**Finding the share of Te replaced by Se for a target mean nearest-neighbour distance in PdTe2 (Pa-3)**

Target: a mean nearest-neighbour distance of 2.634 Å ± 0.006 Å for PdTe2 (Pa-3), by adjusting the share of Te replaced by Se. Calculations: PBEsol, VASP 6.6.1. Only the settings 0, 37.5, 50, 87.5 and 100 % are available for runs.

Starting at 50 %, the result is 2.624 Å. The value is too low. With a single point the direction is unclear, so we try 0 %, which gives 2.713 Å. The target is bracketed by 0 % and 50 %. Running at 37.5 % yields 2.638 Å. That is close enough to the target of 2.634 Å, and no further runs are needed. By interpolation, the setting for exactly 2.634 Å is about 41.1 %.